## NaLiSi2Ge2N6 (Cm): the share of N replaced by C needed for a target gap between filled and empty levels

Target: a gap between filled and empty levels of 0.72 eV, within 0.10 eV, for NaLiSi2Ge2N6 (Cm). Setting varied: share of N replaced by C. Method: PBE in Quantum ESPRESSO 7.5. Only the settings 0, 5.56, 8.33 and 16.67 % can be computed.

Starting at 8.33 %, the value is 0.95 eV. The value lies above the target. With one point the direction is unknown, so a second run follows at 16.67 %, giving 0.68 eV. Result: 16.67 %, giving 0.68 eV, which meets the target after two runs. An interpolation between runs puts the setting for exactly 0.72 eV near 15.43 %.